**Finding the biaxial strain in the (0001) plane at which Li2Ta3NbAg2O12 (R3) reaches a wanted in-plane stress**

Using UPET with PET-OMat-S, we search for the biaxial strain in the (0001) plane at which the in-plane stress of Li2Ta3NbAg2O12 (R3) equals 1.47 GPa, allowing 0.30 GPa. Runs can be performed at -1.6, -0.8, +0.8 and +1.6 %, but not at any intermediate setting.

At -0.8 %, the first result is -1.64 GPa.

So far the value is too low. We know that more stretching needs more tensile stress, so the search continues with +0.8 % and obtains 1.52 GPa.

This matches the target of 1.47 GPa within the tolerance, so the search ends.

Between the calculated points, a value of exactly 1.47 GPa corresponds to about +0.775 %.